Screening sulfur-doped crystals by substitution energy

Which of 14 sulfur-doped crystals has a substitution energy of 3.004 eV, within 0.300 eV? We calculate the substitution energy for one candidate at a time, with PBEsol in the unnamed code. We already know the change in volume per atom of every candidate from earlier calculations. Here they are.

```json
[
  {"candidate": "ZrSiO4", "crystal structure": "I4_1/a", "defect": "S-doped, cell of 24 atoms", "change in volume (%)": 4.88},
  {"candidate": "Cs5RbCl6", "crystal structure": "P-3m1", "defect": "S-doped, cell of 36 atoms", "change in volume (%)": 0.27},
  {"candidate": "BaRuO3", "crystal structure": "P6_3/mmc", "defect": "S-doped, cell of 30 atoms", "change in volume (%)": 4.17},
  {"candidate": "Y2ScInN4", "crystal structure": "P4mm", "defect": "S-doped, cell of 32 atoms", "change in volume (%)": 2.76},
  {"candidate": "Zn2Si2As3P", "crystal structure": "C2", "defect": "S-doped, cell of 32 atoms", "change in volume (%)": 0.26},
  {"candidate": "TiN", "crystal structure": "I4/mmm", "defect": "S-doped, +0.75% biaxial strain in the (001) plane, cell of 32 atoms", "change in volume (%)": 1.70},
  {"candidate": "Ca3SiO", "crystal structure": "Imma", "defect": "S-doped, cell of 30 atoms", "change in volume (%)": 5.69},
  {"candidate": "TiSe", "crystal structure": "NiAs type", "defect": "S-doped, cell of 36 atoms", "change in volume (%)": -0.72},
  {"candidate": "GdTaO4", "crystal structure": "C2/c", "defect": "S-doped, cell of 24 atoms", "change in volume (%)": 4.73},
  {"candidate": "In3AgP2Te2", "crystal structure": "P-4m2", "defect": "S-doped, cell of 32 atoms", "change in volume (%)": 0.86},
  {"candidate": "YBi2BrO4", "crystal structure": "P4/mmm", "defect": "S-doped, cell of 32 atoms", "change in volume (%)": -2.17},
  {"candidate": "MgSiO3", "crystal structure": "Pnma", "defect": "S-doped, cell of 40 atoms", "change in volume (%)": 4.39},
  {"candidate": "Ca2SiO4", "crystal structure": "I4/mmm", "defect": "S-doped, cell of 35 atoms", "change in volume (%)": 6.03},
  {"candidate": "Al4GaSb5", "crystal structure": "Imm2", "defect": "S-doped, cell of 30 atoms", "change in volume (%)": -1.75}
]
```

For sulfur-doped crystals, earlier results link the two properties: when the change in volume per atom is larger, the substitution energy is mostly higher. We choose candidates with this in mind. The first candidate is S-doped YBi2BrO4. Its substitution energy comes out as 2.488 eV. This is too low. So we pick a crystal with a larger change in volume per atom: S-doped Al4GaSb5, with -1.75 %. It gives -0.228 eV. Here the guide does not hold. S-doped Al4GaSb5 moves away from the target, so the change in volume per atom is not the whole story. We go on. We need a higher value, so we move to a larger change in volume per atom. S-doped Y2ScInN4 has 2.76 % and gives 0.389 eV. We need a higher value, so we move to a larger change in volume per atom. S-doped Ca2SiO4 has 6.03 % and gives 6.176 eV. A straight line through the last two results puts the target at a change in volume per atom of about 4.24 %. S-doped BaRuO3 comes nearest among those left, with 4.17 %. It gives 2.934 eV. This crystal fits the target of 3.004 eV. We end the search here.